## Tuning the change in volume per atom of Ru (hcp) by pressure

The task is to determine the pressure that brings the change in volume per atom of Ru (hcp) to -2.65 %, allowing a deviation of 0.10 %. Each run is a PBEsol calculation in SIESTA. Consider only 2.5, 5, 7.5 and 10 GPa, since runs at any other setting are not possible here.

The run at 2.5 GPa returns -0.66 %. The first value is too high, and it was obtained at an end of the range. Only one direction is left. Setting 5 GPa gives -1.32 %. The line through the two most recent results meets the target at roughly 10.0 GPa. Rounded to an available setting, this is 10 GPa, giving -2.61 %. The value is accepted. In total, three runs were made.